The change in volume per atom of 8 niobium-doped crystals is calculated one candidate at a time, with r2SCAN in GPAW 26.7.0, until one reaches 0.58 % within 0.07 %.

Values of the distance to the site's neighbours, taken from earlier calculations, are listed for all candidates.

```
candidate  crystal structure                      defect  mean distance to neighbours (Å)
Hf2Ge                 I4/mcm  Nb-doped, cell of 24 atoms                             3.18
TiGeO4                I4_1/a  Nb-doped, cell of 24 atoms                             2.10
TaAlO4                I4_1md  Nb-doped, cell of 36 atoms                             1.98
TiTa3C4                Pm-3m  Nb-doped, cell of 32 atoms                             2.25
TaB2                  P6/mmm  Nb-doped, cell of 24 atoms                             2.44
HfTaC2                  R-3m  Nb-doped, cell of 28 atoms                             2.26
ZrZn2            cubic Laves  Nb-doped, cell of 24 atoms                             3.03
ZrSi2                   Cmcm  Nb-doped, cell of 30 atoms                             2.77
```

For niobium-doped crystals, earlier results link a larger distance to the site's neighbours to a smaller change in volume per atom in most cases. The choice follows this rule.

First candidate: Nb-doped TaB2. Its change in volume per atom comes out as 0.11 %. The value lies below the target, so Nb-doped TiTa3C4 is chosen for its smaller distance to the site's neighbours, 2.25 Å. It yields 0.54 %. This is within the tolerance, and the search stops at this crystal after two runs.